A search by work function among films that contain carbon

The task: among 13 films that contain carbon, find a crystal with a work function of 4.745 eV, within 0.100 eV. CP2K 2026.2 with PBE calculates one candidate after another.

For each candidate, the mean nearest-neighbour distance is already known from earlier calculations:

| candidate | crystal structure | film | mean nearest-neighbour distance (Å) |
|---|---|---|---|
| NbC(110) | zinc blende | 10.2 Å | 2.0572 |
| Zr2HfCN2(001) | Immm | 9.8 Å | 2.2258 |
| TaNb2CN2(010) | Immm | 8.8 Å | 2.1580 |
| Si2GeC(11-20) | P3m1 | 5.2 Å | 1.9990 |
| YNi2B2C(100) | I4/mmm | 7.0 Å | 1.8366 |
| TaNbC(11-20) | P3m1 | 7.8 Å | 2.1226 |
| HfNbCN(110) | P4/mmm | 4.5 Å | 2.1543 |
| NbInC2(001) | – | 9 Å, In at the surface | 2.2353 |
| TiTa2C3(010) | Immm | 8.9 Å | 2.1246 |
| LaC2(001) | I4/mmm | 6.6 Å | 1.6941 |
| Zr3CN2(001) | I4/mmm | 6.9 Å | 2.2594 |
| Si4GeC(11-20) | P3m1 | 5.5 Å | 2.1134 |
| W6C5(110) | C2/m | 8.7 Å | 2.0299 |

Earlier results for films that contain carbon show that those with a larger mean nearest-neighbour distance mostly have a smaller work function, and this guides the choice of the next candidate. We begin with W6C5(110) and obtain 4.406 eV. Since the value is too low, we choose Si2GeC(11-20), with a smaller mean nearest-neighbour distance of 1.9990 Å. The calculation gives 4.807 eV. That matches the target of 4.745 eV, and the search stops after two runs.